Target: a volume per atom of 10.6 Å³ for Ge3N4 (I-43d), within 0.1 Å³, to be reached by adjusting the share of Ge replaced by Si. Runs use PBE in VASP. We can run at 0, 16.7, 50, 83.3 and 100 %, nothing in between.

Run one is at 83.3 % and gives 10.0 Å³. This falls short, and the right direction is not yet known. A second run at 16.7 % gives 11.3 Å³. The last two runs give a linear estimate of about 53 %. Nearest available: 50 %, with 10.6 Å³. This is within the tolerance, so the search ends.